**A search of crystals of space group I4_1/amd for a chosen minimum direct gap**

The question is which of 8 crystals of space group I4_1/amd has a minimum direct gap of 4.5 eV, within 0.2 eV. The minimum direct gap is calculated with HSE06 in VASP 6.6.1, one candidate at a time. The geometries are taken from an earlier relaxation carried out with PBE. The following table lists the candidates with the mean atomic mass of each, taken as known.

| candidate | mean atomic mass (u) |
|---|---|
| ZrTiO4 | 34 |
| NaBiS2 | 74 |
| SiO2 | 20 |
| CsReSe4 | 106 |
| CsReS4 | 75 |
| ZrSnO4 | 46 |
| ZrSiO4 | 31 |
| HfO2 | 70 |

For crystals of space group I4_1/amd, earlier calculations indicate that where the mean atomic mass is higher, the minimum direct gap is mostly smaller. This trend steers the search.

The crystal CsReS4 comes first, and its minimum direct gap turns out to be 1.9 eV. That is too low, so a crystal with a lower mean atomic mass is chosen next: ZrSnO4, whose mean atomic mass is 46 u. It gives 4.2 eV. By a linear estimate from the last two results, the target corresponds to a mean atomic mass near 42 u. The closest remaining candidate is ZrTiO4 (34 u), which yields 5.0 eV. The search ends here without a match. Taken together, the results so far and the rule that guided the search place the mean atomic mass of the wanted crystal between 34 u and 46 u, yet none of the untried candidates falls in that range. The closest value found was that of ZrSnO4, at 4.2 eV.